**Screening crystals that contain sulfur for a target band gap**

The task is to find, among 8 crystals that contain sulfur, a crystal whose band gap is 1.1 eV within 0.1 eV. We use PBEsol+U in SIESTA and calculate one candidate after the other. Earlier calculations give the mean nearest-neighbour distance of each candidate, listed in the table below.

```
candidate,structure,mean nearest-neighbour distance (Å)
BaTiSO2,P4/mmm,2.291
MgSO4,Cmcm,1.587
Zr2HfTiS8,P-4m2,2.516
BaSrCu2S2F2,P4mm,2.454
CaCo2S4,spinel,2.351
CuInS2,P6_3/mmc,2.257
CoSO4,Cmcm,1.589
Zr2HfTiS8,I-42m,2.448
```

Earlier results for crystals that contain sulfur show that those with a larger mean nearest-neighbour distance mostly have a smaller band gap. We use this to guide the choice. First we calculate MgSO4 and obtain 5.4 eV. Since we are above the target, we move to a larger mean nearest-neighbour distance and try Zr2HfTiS8 (P-4m2), with a mean nearest-neighbour distance of 2.516 Å. This gives 0.6 eV. Drawing a straight line through the last two points, we expect the target at a mean nearest-neighbour distance of about 2.419 Å. We pick Zr2HfTiS8 (I-42m), whose mean nearest-neighbour distance of 2.448 Å is nearest, and get 0.7 eV. The last two results, joined by a straight line, point to a mean nearest-neighbour distance of about 2.176 Å. Among those left, CuInS2 is closest at 2.257 Å. It gives 1.1 eV. We are within the tolerance now, so the search stops here with this crystal after four runs.